Selection by shear modulus among crystals that contain carbon

Which of 12 crystals that contain carbon has a shear modulus of 178 GPa, within 3 GPa? To answer this, the shear modulus is computed for each candidate in turn, with PET-OMAD-S in UPET. The candidates and their volumes per atom, taken from earlier calculations, are as follows.

<table>
<tr><th>candidate</th><th>structure</th><th>volume per atom (Å³)</th></tr>
<tr><td>Ta2NbV3C6</td><td>P-6</td><td>10.962</td></tr>
<tr><td>Nb8CN5</td><td>C222</td><td>11.793</td></tr>
<tr><td>Si7Ge3C4</td><td>Cm</td><td>14.018</td></tr>
<tr><td>TaNbWC3</td><td>I4mm</td><td>10.749</td></tr>
<tr><td>Nb2SiC</td><td>Pmc2_1</td><td>13.756</td></tr>
<tr><td>Y6AlPbC2</td><td>P4/mmm</td><td>22.788</td></tr>
<tr><td>TaMoC2</td><td>Imm2</td><td>10.719</td></tr>
<tr><td>Ta4NbC5</td><td>C2/m</td><td>10.962</td></tr>
<tr><td>ZrTa3C4</td><td>C2/m</td><td>11.303</td></tr>
<tr><td>ZrHf2CN2</td><td>P3m1</td><td>11.828</td></tr>
<tr><td>Nb6C5N</td><td>P-31m</td><td>10.851</td></tr>
<tr><td>Zr3Hf2C2N3</td><td>Immm</td><td>11.983</td></tr>
</table>

The choice was guided by a trend found in earlier results for crystals that contain carbon: where the volume per atom is larger, the shear modulus is mostly lower.

1. The first candidate is Nb2SiC, with a calculated shear modulus of 84 GPa.
2. The value falls short of the target. The next candidate therefore has a smaller volume per atom: TaMoC2, at 10.719 Å³, which gives 178 GPa.

As the result lies within the tolerance, the search ended with this crystal.